### Matching a prescribed refractive index at 193 nm within a set of crystals of four elements

Among 8 crystals of four elements, the aim is to find one with a refractive index at 193 nm of 1.77, within 0.02, calculating one candidate at a time with SCAN+rVV10 in VASP. The crystal structures had been relaxed beforehand with r2SCAN. Earlier calculations give the band gap of each candidate, as listed below.

<table>
<tr><th>candidate</th><th>band gap (eV)</th></tr>
<tr><td>CuSeCN (P6_3mc)</td><td>2.0</td></tr>
<tr><td>CaAu2SiS4 (I222)</td><td>1.4</td></tr>
<tr><td>CaAg2SiS4 (I222)</td><td>0.8</td></tr>
<tr><td>CuCNO (P6_3mc)</td><td>1.6</td></tr>
<tr><td>GaCd2AgO4 (Ama2)</td><td>0.0</td></tr>
<tr><td>CuTeCN (P6_3mc)</td><td>1.5</td></tr>
<tr><td>CuCSN (P6_3mc)</td><td>2.2</td></tr>
<tr><td>GaCd2AgO4 (I-42m)</td><td>0.0</td></tr>
</table>

Earlier results for crystals of four elements show that those with a larger band gap mostly have a lower refractive index at 193 nm. This guides the choice among the candidates.

A first calculation for GaCd2AgO4 (Ama2) yields 1.86. Next comes CaAg2SiS4, chosen for its larger band gap of 0.8 eV because the last result was too high, and it yields 2.22. Against the rule of thumb, CaAg2SiS4 lands further from the target, which shows that band gap alone does not decide the outcome. The search goes on. With the value too high, CuCSN follows, having a larger band gap of 2.2 eV. It gives 1.62. According to a linear estimate from the last two results, the target lies at a band gap of about 1.9 eV. Among those left, CuSeCN is nearest (2.0 eV) and gives 1.76. Since the result is close enough to the target of 1.77, this is the crystal sought, found after four runs.